The following question is considered: which of 11 crystals of space group I4/mmm that contain nickel has a minimum optical phonon frequency of 156.62 cm⁻¹, within 4.00 cm⁻¹? The minimum optical phonon frequency is obtained with PET-OMat-S in UPET, one candidate after another.

The volume per atom of each candidate is known from earlier calculations and is listed in the table below.

<table>
<tr><th>candidate</th><th>volume per atom (Å³)</th></tr>
<tr><td>LaNi2Ge2</td><td>17.522</td></tr>
<tr><td>Co2NiSi6</td><td>12.880</td></tr>
<tr><td>Fe2Ni3</td><td>11.400</td></tr>
<tr><td>Mg2Ni4RhRuC2</td><td>11.805</td></tr>
<tr><td>LuNi2Ge2</td><td>15.726</td></tr>
<tr><td>NiAuSn</td><td>17.858</td></tr>
<tr><td>NiAgSn</td><td>17.246</td></tr>
<tr><td>NiCuSn</td><td>15.031</td></tr>
<tr><td>Ni2Cu2Ir</td><td>12.081</td></tr>
<tr><td>Fe2NiPt5</td><td>14.327</td></tr>
<tr><td>Co2Ni</td><td>10.812</td></tr>
</table>

The selection makes use of the observation, from earlier results for crystals of space group I4/mmm that contain nickel, that a larger volume per atom is mostly accompanied by a lower minimum optical phonon frequency.

1. As the first candidate, NiAuSn is taken. Its minimum optical phonon frequency comes out as 55.90 cm⁻¹.
2. Since the value falls short of the target, a candidate with a smaller volume per atom is chosen, namely Mg2Ni4RhRuC2 (11.805 Å³). The calculation yields 87.69 cm⁻¹.
3. A crystal with a smaller volume per atom is needed because the last value is too low. The choice falls on Co2Ni (volume per atom 10.812 Å³), which gives 176.84 cm⁻¹.
4. A straight line through the last two points meets the target at a volume per atom of about 11.037 Å³. The candidate nearest to this among those left is Fe2Ni3 (11.400 Å³), which gives 154.82 cm⁻¹.

This crystal is therefore the one that was sought, and the search ends.